This search looks among 8 germanium vacancies in crystals that contain nitrogen for one whose defect formation energy equals 8.999 eV, within 0.200 eV. Candidates are calculated one after the other with PBEsol in Quantum ESPRESSO 7.5.

Before the search begins, the outward shift of the neighbours of each candidate is taken from earlier calculations and listed in the table that follows.

```
candidate    crystal structure                                      defect  mean outward shift of neighbours (Å)
ZnGeN2                     R3m                Ge vacancy, cell of 27 atoms                                 0.293
Ge3Sn3N8                    Pm  Ge vacancy (site 1 of 3), cell of 27 atoms                                 0.033
Si2Ge3SnN8                Imm2  Ge vacancy (6-fold site), cell of 27 atoms                                 0.144
Si2GeN4                     Pm  Ge vacancy (site 1 of 2), cell of 27 atoms                                 0.013
Ge2SiN4                  I-42d                Ge vacancy, cell of 27 atoms                                 0.046
SiGe5N8                  F-43m  Ge vacancy (4-fold site), cell of 27 atoms                                 0.207
Si3Ge3N8                   P-6                Ge vacancy, cell of 27 atoms                                 0.037
Zn3Al2Ge3N8               Cmm2  Ge vacancy (site 2 of 2), cell of 31 atoms                                 0.548
```

Earlier results for germanium vacancies in crystals that contain nitrogen show that those with a larger outward shift of the neighbours mostly have a lower defect formation energy. The next candidate is chosen with this in mind.

The first calculation is for the Ge vacancy in Si2Ge3SnN8. Its defect formation energy comes out as 7.725 eV.

Since the value is too low, a candidate with a smaller outward shift of the neighbours is chosen next. This is the Ge vacancy in Ge3Sn3N8, whose outward shift of the neighbours is 0.033 Å, and its result is 8.872 eV.

This value matches 8.999 eV within the tolerance, so this crystal is the one that was looked for.